Calculations with r2SCAN in VASP are used to find out at which biaxial strain in the (001) plane the mean nearest-neighbour distance of ZrTiPb2O6 (I4mm) equals 2.0445 Å, within 0.0010 Å. Only the following settings are available for runs: -2.4, -1.6, -0.8 and 0 %.

The run at 0 % comes first and gives 2.0539 Å. Because stretching a crystal usually moves its atoms apart, a result that is too high points toward -1.6 %. Running at -1.6 %, we obtain 2.0359 Å.

The linear estimate from the last two runs is about -0.84 %. The nearest setting we can use is -0.8 %, and it yields 2.0448 Å. We have reached the target of 2.0445 Å within the tolerance, which ends the search.